Searching among crystals of space group C2 for a chosen longitudinal speed of sound

The task is to find, among 11 crystals of space group C2, one with a longitudinal speed of sound of 3.934 km/s, give or take 0.080 km/s. Candidates are calculated one by one with SevenNet-l3i5 in SevenNet. The table that follows sets out the mean nearest-neighbour distance for each candidate, taken from earlier calculations.

| candidate | mean nearest-neighbour distance (Å) |
|---|---|
| LaScNb2O8 | 1.9773 |
| Ga3In2P5 | 2.4253 |
| HfSi5Ge6 | 2.4276 |
| Cd2Si2SbAs3 | 2.4891 |
| LuYGe2O7 | 1.8519 |
| TiGe2O6 | 1.7641 |
| K4ZrHfF12 | 2.2372 |
| YScTa2O8 | 1.9670 |
| SiSn3O8 | 1.9076 |
| Sb2AsPO10 | 1.7223 |
| AlGa3Ag4Te8 | 2.7044 |

For crystals of space group C2, past results indicate that the mean nearest-neighbour distance and the longitudinal speed of sound tend to move in opposite directions. A larger mean nearest-neighbour distance therefore points to a lower longitudinal speed of sound, which informs the next choice.

First up is SiSn3O8: its longitudinal speed of sound comes out at 5.505 km/s.

Too high, so we turn to a larger mean nearest-neighbour distance, choosing Cd2Si2SbAs3 (2.4891 Å), which gives 3.879 km/s.

With that result, the search has found its crystal, after two runs.